### Finding the strain along [001] under uniaxial stress at which SrCuO2 (P4/mmm) reaches a target Fermi velocity

We want the strain along [001] under uniaxial stress at which SrCuO2 (P4/mmm) has a Fermi velocity of 6.83 ×10⁵ m/s. A tolerance of 0.01 ×10⁵ m/s is allowed. The runs use r2SCAN in VASP 6.6.1. Runs are possible only at -1.5, -0.75, 0, +0.75 and +1.5 %.

First run: 0 %. Result: 6.88 ×10⁵ m/s. That is above the target. A single run cannot tell the direction, so we also try +0.75 %. It gives 6.91 ×10⁵ m/s. The last two runs define a straight line. It meets the target at roughly -1.25 %. At -1.5 %, the nearest setting, we get 6.83 ×10⁵ m/s. Close enough. The search stops after three runs.